The band gap of BP (zinc blende) is to be brought to 1.867 eV, within 0.020 eV, by adjusting the strain along [111] under uniaxial stress. All runs use GFN1-xTB in tblite 0.8.0. Results can be obtained at -4.5, -3, -1.5 and 0 %. Intermediate or additional settings are not available.

At 0 %, the initial calculation yields 2.084 eV. An extreme setting was used for the first run, and the resulting value exceeded the target. The remaining settings all lie on one side of it. Of these, -1.5 % came next and gave 1.980 eV. A straight line through the last two runs reaches the target at about -3.1 %. The nearest available setting, -3 %, gives 1.855 eV. This lies within the tolerance, and the search ends here.